The mean nearest-neighbour distance of LiGaO2 (Pna2_1) as a function of share of O replaced by S: work so far

Using PBEsol in VASP 6.6.1, we search for the share of O replaced by S that brings the mean nearest-neighbour distance of LiGaO2 (Pna2_1) to 1.872 Å, accepting any result within 0.020 Å. The available settings are 0, 25, 75 and 100 %, and any answer must come from this list.

At 25 %, the starting point, the result is 1.942 Å. That is too high, and one run does not tell us which way to go, so we made a second run at 0 %. It gives 1.879 Å. With 1.879 Å at 0 %, the target is reached, and the search is complete after two runs.